Selecting one of the crystals that contain sulfur by its c-axis lattice thermal conductivity at 300 K

Target: a c-axis lattice thermal conductivity at 300 K of 11.99 W/(m K), within 0.80 W/(m K), among 9 crystals that contain sulfur. Method: PBEsol in VASP 6.6.1, one candidate per run.

The transverse speed of sound of each candidate is known from earlier calculations and is listed in the table below.

```json
[
  {"candidate": "CsInS2 (R-3m)", "transverse speed of sound (km/s)": 2.1},
  {"candidate": "Be2TeS (P-4m2)", "transverse speed of sound (km/s)": 3.5},
  {"candidate": "KLaS2 (R-3m)", "transverse speed of sound (km/s)": 2.6},
  {"candidate": "ZnBeS2 (P6_3mc)", "transverse speed of sound (km/s)": 3.6},
  {"candidate": "Ca2MgS3 (P-3m1)", "transverse speed of sound (km/s)": 4.0},
  {"candidate": "Zn3CdSeS3 (R3m)", "transverse speed of sound (km/s)": 2.4},
  {"candidate": "Zn2GaCuS4 (I-42m)", "transverse speed of sound (km/s)": 2.9},
  {"candidate": "Cd3Te2S (P3m1)", "transverse speed of sound (km/s)": 1.6},
  {"candidate": "Al2S3 (R-3c)", "transverse speed of sound (km/s)": 4.4}
]
```

In earlier results for crystals that contain sulfur, those with a higher transverse speed of sound mostly also had a higher c-axis lattice thermal conductivity at 300 K. This trend is used to decide which candidate to try next.

Candidate 1 is ZnBeS2, giving 20.75 W/(m K). Since the value is too high, the next crystal should have a lower transverse speed of sound. The choice is Zn2GaCuS4, at 2.9 km/s, and it yields 19.66 W/(m K). The result lies above the target, which points to a lower transverse speed of sound. The next candidate is Zn3CdSeS3, with 2.4 km/s, and it gives 12.44 W/(m K). The result matches the target of 11.99 W/(m K) within the tolerance, and this crystal is the one sought. The search ends after three runs.